**Target elastic constant C12 in crystals of the CsCl type that contain platinum: candidate search**

The question is which of 8 crystals of the CsCl type that contain platinum reaches an elastic constant C12 of 176 GPa within 4 GPa. Calculations with PET-OMat-S in UPET 0.3.1 address one candidate at a time. Mean nearest-neighbour distance from earlier calculations, by candidate:

```
candidate,mean nearest-neighbour distance (Å)
PtSi,2.66
ZrPt,2.91
AlPt,2.68
CoPt,2.60
TiPt,2.75
InPt,2.87
FePt,2.64
PtGe,2.77
```

Guide for the choice: in earlier results on crystals of the CsCl type that contain platinum, those with a larger mean nearest-neighbour distance mostly had a lower elastic constant C12.

Candidate 1, PtSi: elastic constant C12 186 GPa. Too high. Next is AlPt, with the larger mean nearest-neighbour distance of 2.68 Å, giving 177 GPa. This crystal is the one sought. Search complete.